Here I determine the biaxial strain in the (100) plane at which ZrHfGe2O8 (P2) reaches a density of 5.817 g/cm³, within 0.005 g/cm³, by calculation with PBE in SIESTA 5.4.2. I can only carry out calculations at -1, -0.5, 0, +0.5 and +1 % and at no other setting.

The first run, at -1 %, gives 5.889 g/cm³. 0 % is the next setting I try, because the value is too high and stretching a crystal usually lowers its density. It yields 5.839 g/cm³.

From the last two points, a straight line gives roughly +0.44 %. The closest setting I can use is +0.5 %, and it gives 5.815 g/cm³. The result lies within the tolerance, and I end the search.